The task was to find which of 10 crystals that contain magnesium has a Debye temperature of 295.3 K, within 10.0 K. The Debye temperature was calculated for one candidate at a time with PET-OMat-S+D3(BJ) in UPET. Values of volume per atom for all candidates, taken from previous calculations, were as follows.

| candidate | volume per atom (Å³) |
|---|---|
| K2MgFeF6 (C2/m) | 13.78 |
| MgGeN2 (R-3m) | 9.42 |
| MgZn2Te2Se (I-4m2) | 27.75 |
| Y2MgS4 (spinel) | 24.06 |
| MgAlSbTe (R3m) | 30.95 |
| SrMgSe2 (R-3m) | 24.69 |
| NaLaMgMoO6 (F-43m) | 11.94 |
| Mg2SeS (P-4m2) | 23.99 |
| MgCdSn2P4 (I-4) | 24.88 |
| Mg2GeSnN4 (Pc) | 12.90 |

The candidates were ordered using a trend found in earlier results for crystals that contain magnesium: those with a larger volume per atom mostly had a lower Debye temperature.

MgAlSbTe was calculated first. Its Debye temperature came out at 224.8 K. Since the value fell short of the target, MgZn2Te2Se was chosen for its smaller volume per atom of 27.75 Å³. The result was 213.9 K. With MgZn2Te2Se, the value moved away from the target even though the volume per atom suggested otherwise. The search continued with this in mind. To bring the value up, a smaller volume per atom was needed. Y2MgS4, at 24.06 Å³, was calculated and returned 313.6 K. A straight line through the last two results put the target at a volume per atom of about 24.74 Å³. Of the remaining candidates, SrMgSe2 came nearest (24.69 Å³) and gave 295.4 K. This crystal fulfilled the target, 295.3 K, and the search ended after four runs.